### Reaching a target transverse strain in Sr5Sb3O12 (P-1) by adjusting the strain along [010] under uniaxial stress

We want to find the strain along [010] under uniaxial stress at which Sr5Sb3O12 (P-1) has a transverse strain of 0.369 %, give or take 0.050 %. To find it, we run PBE calculations in VASP. The available settings are limited to -1.6, -0.8, +0.8 and +1.6 %.

Our first try is at +1.6 %, which gives -0.467 %. Our current value is too low, and a crystal that is stretched in one direction usually shrinks across it. The search therefore moves to -0.8 %, which gives 0.247 %. We are heading in the right direction, just not far enough yet. At -1.6 % the result is 0.502 %. No setting reaches the target. The settings -1.6 % and -0.8 % are neighbours, and the target of 0.369 % lies between their results, but neither result is within the tolerance. The closer one is -0.8 %, with 0.247 %. A straight line between the two results would reach the target at about -1.18 %.